Which biaxial strain in the (0001) plane gives Al2SeS (P-6m2) a volume per atom of 23.390 Å³, within 0.050 Å³? Runs with PET-OMat-S+D3(BJ) in UPET settle this. Calculations can only be run at the following settings: -1.6, -0.8, 0, +0.8 and +1.6 %.

Run 1 at −1.6 %: 22.347 Å³.

So far the result is too low, and stretching a crystal usually gives it more volume. This points to 0 %, where we obtain 22.864 Å³.

A straight line through the last two runs reaches the target at about +1.63 %. The nearest available setting is +1.6 %, which gives 23.418 Å³.

The result agrees with the target of 23.390 Å³ within the tolerance, so no further runs are needed.

The runs described above are collected in the following table, in the order they were performed.

| strain (%) | volume per atom (Å³) |
|---|---|
| −1.6 | 22.347 |
| 0 | 22.864 |
| 1.6 | 23.418 |